Among 10 crystals of space group P-6m2, the one with a bulk modulus of 102.9 GPa, within 3.0 GPa, was sought by calculating one candidate after another with rev-vdW-DF2 in VASP 6.6.1. The table below lists the mean nearest-neighbour distance of each candidate, as known from earlier calculations.

| candidate | mean nearest-neighbour distance (Å) |
|---|---|
| GaInTe2 | 2.71 |
| SiPbC2 | 2.01 |
| WSnTe4 | 2.92 |
| TaCrS4 | 2.39 |
| ZrSiC2 | 2.03 |
| CrWSe4 | 2.49 |
| KSn2AsBr2 | 3.09 |
| BAs | 1.96 |
| GaP | 2.26 |
| GaBN2 | 1.70 |

Earlier results for crystals of space group P-6m2 show that those with a larger mean nearest-neighbour distance mostly have a lower bulk modulus, and this guided the choice of candidates.

1. For GaP, the first candidate, the calculated bulk modulus is 41.5 GPa.
2. As the result falls short of the target, GaBN2, with a smaller mean nearest-neighbour distance of 1.70 Å, is calculated next and gives 102.5 GPa.

That matches 102.9 GPa within the tolerance, so this crystal is the one being looked for.